Matching a required bulk modulus within crystals that contain palladium

Which of 11 crystals that contain palladium has a bulk modulus of 23 GPa, within 5 GPa? We calculate the bulk modulus one candidate at a time with PBEsol in SIESTA 5.4.2. Earlier calculations give the formation energy of each candidate:

| candidate | formation energy (eV/atom) |
|---|---|
| YPd3B (Pm-3m) | -0.65 |
| Li2Zn4PdPt (R-3m) | -0.54 |
| Na2PdAs2 (Cmcm) | -0.41 |
| Cd3Pd (Cu3Au type) | -0.23 |
| NiPdGe2 (Pmn2_1) | -0.35 |
| Au3Pd5 (I4/mmm) | -0.04 |
| Ba2NaLiPd2H6 (P-3m1) | -0.56 |
| BaLiPdH3 (P6_3/mmc) | -0.59 |
| K2PdF6 (Fm-3m) | -2.25 |
| K2PdF4 (P4/mmm) | -2.30 |
| CdPdO2 (Pmna) | -0.81 |

Among crystals that contain palladium, previous calculations indicate that those with a higher formation energy tend to have a higher bulk modulus. The search uses this trend.

Starting with NiPdGe2, we obtain a bulk modulus of 144 GPa. Too high: the next candidate needs a lower formation energy. K2PdF6, at -2.25 eV/atom, yields 21 GPa. The search concludes with this crystal, which matches the target.